Goal: find the biaxial strain in the (001) plane at which the strain normal to the plane of C (diamond) reaches -0.60 %, within 0.10 %. Calculated with MACE-MPA-0 in MACE. We can compute at -3, -1.5, +1.5 and +3 % and at no other settings.

First run at +3 %: -1.31 %.

-1.5 % is next, because a crystal that is stretched in a plane usually gets thinner across it and the value so far is too low. It gives 0.74 %.

By a straight line through the last two points, the target lies at about +1.4 %. The run at +1.5 %, the closest setting available, gives -0.66 %.

That is within the tolerance. We stop here.